Matching the volume per atom of Mg2SiSnN4 (I-4) to a target value through the strain along [001] under uniaxial stress

At which strain along [001] under uniaxial stress does the volume per atom of Mg2SiSnN4 (I-4) come to 12.525 Å³, within 0.004 Å³? This is determined with PBE in the unnamed plane-wave code. Calculations are available for -1.6, -0.8, 0, +0.8 and +1.6 % only.

The first calculation, at 0 %, results in 12.492 Å³. The result is too low, and stretching a crystal usually gives it more volume. The next setting is therefore +0.8 %, for which 12.515 Å³ is obtained. The direction was correct, though the target was not yet reached. At +1.6 %, further along, 12.537 Å³ is obtained. The target of 12.525 Å³ falls between the results for +0.8 % and +1.6 %, which are adjacent settings, yet neither result is within the tolerance. +0.8 % comes closest, at 12.515 Å³. A straight line between the two results gives about +1.16 %.